### Search among crystals of space group P-3m1 for a given density

Using PBE in VASP, the density is calculated for candidates from 13 crystals of space group P-3m1 in turn until one lies within 0.30 g/cm³ of 4.24 g/cm³. Known values of mean atomic mass for all candidates are listed here.

```
candidate  mean atomic mass (u)
NaZrO2                     36.6
Mg2GeN3                    27.2
Lu2Si3P                    77.5
Al5GaN6                    24.1
AlCu5                      57.5
Mg3Te2                     65.6
MgTi2N3                    27.0
Hf4C                      145.2
Mg5Te3                     63.0
Pd3RuTe2                  112.6
Sc2SnSe5                   75.4
MnH4                       11.8
LiGe4N3                    42.4
```

Among crystals of space group P-3m1, a higher mean atomic mass has mostly gone with a higher density in earlier results. The choice of candidates follows this trend. The first calculation, for Lu2Si3P, yields a density of 6.58 g/cm³. Since the value is above the target, a crystal with a lower mean atomic mass is chosen next. This is LiGe4N3 (42.4 u), which gives 5.26 g/cm³. Joining the two most recent results by a straight line indicates a mean atomic mass of about 15.3 u. Among those left, MnH4 (11.8 u) lies nearest and gives 2.45 g/cm³. On a linear estimate, the target corresponds to a mean atomic mass of about 31.3 u. Among the candidates not yet tried, Mg2GeN3 is closest with 27.2 u. Its result is 4.50 g/cm³. The result matches the target of 4.24 g/cm³ within the tolerance, so this crystal is the one sought.